## The pressure needed for a set entropy at 298 K of KBr (rock salt)

At which pressure does the entropy at 298 K of KBr (rock salt) reach 41.81 J/(K·mol of atoms), within 0.50 J/(K·mol of atoms)? Answered by PBEsol calculations in VASP. Only 0, 1.5, 3 and 6 GPa are available as settings.

At 0 GPa the result is 48.19 J/(K·mol of atoms).

Too high at the first run, which used the outermost setting. The next run therefore uses 3 GPa and gives 43.26 J/(K·mol of atoms).

Right direction, not far enough. Next 6 GPa: 40.66 J/(K·mol of atoms).

The search ends with no setting in tolerance. The results for the neighbouring settings 3 GPa and 6 GPa bracket the target of 41.81 J/(K·mol of atoms). 6 GPa comes closest, at 40.66 J/(K·mol of atoms). Interpolating linearly between them gives about 4.7 GPa.